### Finding a suitable longitudinal speed of sound among crystals that contain selenium

This page records a search among 12 crystals that contain selenium for a longitudinal speed of sound of 3.3 km/s (tolerance 0.1 km/s). Each candidate was calculated individually with SevenNet-l3i5+D3(BJ) as implemented in SevenNet. The known mean atomic masses of the candidates are as follows.

| candidate | mean atomic mass (u) |
|---|---|
| Sr4Se3S (Pm-3m) | 77.43 |
| ZnHgSeS (R3m) | 94.25 |
| Li2Ga2Se3S (C2) | 52.79 |
| Zn3CdHg2Se6 (Cm) | 98.63 |
| CdHgTeSe (R3m) | 129.89 |
| InCu2BSe4 (I-4) | 71.08 |
| Li2CdGeSe4 (I-42m) | 64.35 |
| Mg3Zn2CdSe3S3 (P31m) | 54.10 |
| Mg7Se2S5 (I-4m2) | 34.88 |
| Mg4TeSe3 (Cm) | 57.72 |
| NaAsSe2 (R-3m) | 63.96 |
| Sr4SeS3 (Pm-3m) | 65.70 |

In earlier results for crystals that contain selenium, crystals with a higher mean atomic mass have mostly shown a lower longitudinal speed of sound. This observation is used to choose among the candidates. For CdHgTeSe, the first candidate, the calculated longitudinal speed of sound is 2.8 km/s. As the result falls short of the target, the search moves to a lower mean atomic mass. The next candidate, Zn3CdHg2Se6 (98.63 u), yields 3.4 km/s. This is the crystal that was looked for, and the search concludes after two runs.